The aim is to find the biaxial strain in the (110) plane at which VCo2Sn (Heusler) has a volume per atom of 13.35 Å³, to within 0.01 Å³. I use MACE-MPA-0 in MACE. Runs are available at -0.8, 0, +0.8 and +1.6 % and at no other settings.

My first run is at 0 %. It gives 13.44 Å³. The value so far is too high. Since stretching a crystal usually gives it more volume, I moved to -0.8 %, which gives 13.35 Å³. This result lies within the tolerance of the target, and I stop after two runs.